# Searching crystals that contain iodine for a target density

One candidate at a time, LDA calculations in Quantum ESPRESSO 7.5 give the density of 16 crystals that contain iodine, with the aim of reaching 4.44 g/cm³ within 0.20 g/cm³.

Each candidate's mean atomic mass is known beforehand and is shown in the following table.

| candidate | structure | mean atomic mass (u) |
|---|---|---|
| Cs2LiSbI6 | P4/mmm | 116 |
| LaIO | P4/nmm | 94 |
| CsBa2PI2 | P-6m2 | 115 |
| CuSbI4 | P2/m | 115 |
| Li4I3Br | Pm-3m | 61 |
| NaICl2 | R-3m | 55 |
| Sr2FeI6 | Fm-3m | 110 |
| CaCdAsI | P-6m2 | 89 |
| FePb2I6 | Fm-3m | 137 |
| Cd2IBr3 | P-6m2 | 99 |
| Cu2ICl | P-4m2 | 72 |
| LiAlPI | R3m | 48 |
| PbI2 | Pnma | 154 |
| LiI | CsCl type | 67 |
| Ca2FeI6 | Fm-3m | 100 |
| Sn2AsI | R-3m | 110 |

The search is guided by earlier results for crystals that contain iodine, in which those with a higher mean atomic mass mostly also have a higher density.

The first candidate is Cu2ICl, and its density comes out as 5.67 g/cm³.

This is too high, so a crystal with a lower mean atomic mass is next: LiAlPI, whose mean atomic mass is 48 u. It gives 3.26 g/cm³.

A straight line through the last two results puts the target at a mean atomic mass of about 60 u. Of the candidates left, Li4I3Br comes nearest (61 u), and it gives 4.38 g/cm³.

With this, the search has found the crystal it was looking for after three runs.